The Debye temperature of GaAs (zinc blende) is to be brought to 241 K (tolerance 4 K) by varying the share of Ga replaced by In. Each run uses MACE-MPA-0 in MACE 0.3.16. Runs can be set up at 0, 25, 50, 75 and 100 %. Intermediate settings are not possible.

The first calculation, at 75 %, yields 228 K. Result too low, direction unknown from one point. Run at 25 % gives 252 K.

A straight line through the last two runs reaches the target at about 48 %. Nearest available setting 50 %: 242 K. That meets the target 241 K within tolerance. Search stopped after three runs.